For Zr2TiN3 (C2/m), the strain along [010] under uniaxial stress is sought at which the volume per atom equals 11.28 Å³ to within 0.01 Å³. The volume per atom is calculated with PBE using VASP. It should be recorded that runs were possible at -2.4, -1.6, -0.8 and 0 % and at no other settings.

A first calculation was made at 0 %. It gave 11.33 Å³. Since the value so far is too high and stretching a crystal usually gives it more volume, the search continued with -1.6 %. This run gave 11.24 Å³. A straight line through the last two runs reaches the target at about -0.89 %. The nearest available setting, -0.8 %, gave 11.29 Å³. The target is thus met within the tolerance, and the search concludes.